The question addressed here is which of 15 crystals that contain lithium reaches a density of 1.53 g/cm³, with a tolerance of 0.30 g/cm³. It is answered by calculating the density with PET-OMAD-S in UPET, candidate by candidate. For all candidates, the mean atomic mass is available in advance, as shown below.

| candidate | mean atomic mass (u) |
|---|---|
| Li2Al2Te3Se (C2) | 66.20 |
| LiZnSb (P6_3mc) | 64.69 |
| LiPd7 (Fm-3m) | 93.99 |
| Li2GaRh (F-43m) | 46.63 |
| LiCu (P4/mmm) | 35.24 |
| Na3LiH8N4 (C2) | 8.75 |
| Li3In (I4/mmm) | 33.91 |
| Li2PdBr4 (P4/mmm) | 62.85 |
| Li4HCl3 (Pm-3m) | 16.89 |
| LiI (CsCl type) | 66.92 |
| Li4AlAu2Pb (R3m) | 81.99 |
| NaLi2Co3O6 (C2/m) | 25.81 |
| Li4Zn4P3N (P-43m) | 33.02 |
| Li2InSb (P4/mmm) | 62.62 |
| Li4SnO4 (I4/m) | 23.39 |

For crystals that contain lithium, previous results show a tendency for the density to be higher where the mean atomic mass is higher. This is used to guide the search.

For the first candidate, Li2GaRh, the calculation yields 6.00 g/cm³. That is too high, so the next candidate has a lower mean atomic mass: Li4HCl3, at 16.89 u. It gives 1.87 g/cm³. From the last two results, a linear estimate suggests a mean atomic mass of about 14.44 u. The nearest candidate still available is Na3LiH8N4, with a mean atomic mass of 8.75 u. It returns 1.38 g/cm³. With this result inside the tolerance, the crystal sought has been found after three runs.